Finding a chosen net spin moment per atom among films that contain cobalt

The target is a net spin moment per atom of 0.8 μB, within 0.1 μB. There are 11 films that contain cobalt to choose from. Candidates are calculated one by one, using LDA in GPAW. The geometries were not relaxed in this step. They had been relaxed with PBEsol before.

We start from known values. Earlier calculations give the density of states near the Fermi level of all candidates, listed here.

```
candidate	crystal structure	film	DOS within 0.2 eV of the Fermi level (states/eV per atom)
CoNiPt(0001)	–	12 Å, Pt at the surface	1.15
CoCu(100)	C2/m	16.2 Å	0.94
FeCo3(001)	–	8 Å, Fe at the surface	1.17
Co2Cu3(001)	Immm	18.9 Å	0.93
FeCo2(11-20)	P-6m2	3.7 Å	1.20
FeCo(001)	–	8 Å, Fe at the surface	1.52
CoCu5Pt(010)	Cm	6.5 Å	0.75
TiCo2Sn(110)	Heusler	8.5 Å	0.90
Co3Cu(001)	–	8 Å, Cu at the surface	1.15
CoRuSi2(100)	P2_1	9.1 Å	0.49
FeCo2Pt(110)	–	8 Å, Pt at the surface	1.23
```

Among films that contain cobalt, a higher density of states near the Fermi level mostly goes with a larger net spin moment per atom. Earlier results show this. We use it to pick the next candidate. The first calculation is for FeCo2Pt(110). It gives a net spin moment per atom of 1.6 μB. Too high. The next candidate needs a lower density of states near the Fermi level. That is CoCu(100), at 0.94 states/eV per atom. Its result is 0.8 μB. This crystal meets the target of 0.8 μB. The search is complete.